The question is at which strain along [100] under uniaxial stress the uniaxial stress of TaNbCoRu5 (Immm) reaches 8.03 GPa, within 1.00 GPa. I answered it with PBE calculations in the unnamed code. Only the following settings are available for the runs: -3, -1.5, +1.5 and +3 %.

A first calculation at -3 % comes out at -10.86 GPa. The value so far is too low. Since more stretching needs more tensile stress, the next setting to try is -1.5 %, and that gives -5.23 GPa. The linear estimate through the last two runs is about +2.0 %. Running the nearest setting, +1.5 %, gives 4.65 GPa. Fitting a straight line to the last two runs suggests +2.5 %. The closest setting on offer is +3 %, and the result is 8.72 GPa. The result is within the tolerance around the target, which ends the search after four runs.